The band gap of GaCuO2 (R-3m) is to reach 0.829 eV, within 0.007 eV, by choice of the biaxial strain in the (0001) plane. Runs use PBEsol in VASP. The settings open to calculation are -1.2, 0, +1.2 and +2.4 %, and no others.

The search starts at 0 %, with a result of 0.930 eV. Too high, with no direction known from one run. A second run at +1.2 % yields 0.884 eV. A straight line through the last two runs reaches the target at about +2.6 %. The nearest available setting, +2.4 %, gives 0.829 eV. That meets the target: +2.4 %, with 0.829 eV.